**Selection among crystals of space group P6_3/mmc of a crystal with a prescribed density**

Among 10 crystals of space group P6_3/mmc, a crystal is sought whose density is 4.7 g/cm³, to within 0.2 g/cm³. For this purpose the density is calculated candidate by candidate with PBEsol using VASP. The table below lists the known mean atomic mass of each candidate.

| candidate | mean atomic mass (u) |
|---|---|
| Ga2AsP | 61 |
| Ni | 59 |
| PbS | 120 |
| PbTe | 167 |
| PbSe | 143 |
| Re | 186 |
| Ti | 48 |
| SnO | 67 |
| Sc2In | 68 |
| PbO | 112 |

In earlier results for crystals of space group P6_3/mmc, the density mostly rises with the mean atomic mass, a higher mean atomic mass going with a higher density. This trend guides the selection.

The first candidate is Re, for which a density of 21.3 g/cm³ is obtained. To lower the result, a crystal with a lower mean atomic mass is required, and Ti, with 48 u, is selected. It gives 4.7 g/cm³. The result lies within the tolerance of the target, so this is the crystal that was looked for, and the search is concluded after two runs.